### Screening crystals of space group I4_1/amd for a given band gap

Among 9 crystals of space group I4_1/amd, a crystal with a band gap of 5.12 eV is sought, with a tolerance of 0.20 eV. Each candidate is calculated in turn, using revTPSS in VASP 6.6.1. The table below lists the mean nearest-neighbour distance for each candidate. The values come from earlier calculations.

| candidate | mean nearest-neighbour distance (Å) |
|---|---|
| TiSe2 | 2.53 |
| SnO2 | 2.07 |
| MoB | 2.09 |
| TiS2 | 2.40 |
| Sn | 3.01 |
| HfGeO4 | 1.81 |
| HfSiO4 | 1.71 |
| TiO2 | 1.95 |
| In | 3.03 |

Earlier results for crystals of space group I4_1/amd show that those with a larger mean nearest-neighbour distance mostly have a smaller band gap. This guides the choice of candidates.

The search starts with TiSe2, which gives 0.00 eV.

A result that is too low calls for a smaller mean nearest-neighbour distance. The candidate HfSiO4 has 1.71 Å. It yields 5.47 eV.

A straight line through the last two results puts the target at a mean nearest-neighbour distance of about 1.76 Å. Of the crystals left, HfGeO4 comes nearest (1.81 Å) and gives 4.33 eV.

The search closes here without a result. The rule that guided it, applied to the values obtained, calls for a mean nearest-neighbour distance from 1.71 Å to 1.81 Å. No untried candidate lies in that range. Of the crystals computed, HfSiO4 came closest, with 5.47 eV.